# Tuning the lattice parameter c of Li2SiPb (P6_3/mmc) by pressure

We search for the pressure that brings the lattice parameter c of Li2SiPb (P6_3/mmc) to 8.566 Å ± 0.010 Å, using PW91 in SIESTA. Runs are restricted to 0, 0.5, 1 and 2 GPa, with no intermediate settings possible.

The first run, at 2 GPa, gives 8.448 Å. Because pressure usually shortens the lattice parameters, a value that is too low points to 1 GPa as the next setting. That run gives 8.571 Å. With the result this close to 8.566 Å, within the tolerance, no further runs are needed. The search took two runs. The interpolated setting for exactly 8.566 Å is about 1.041 GPa.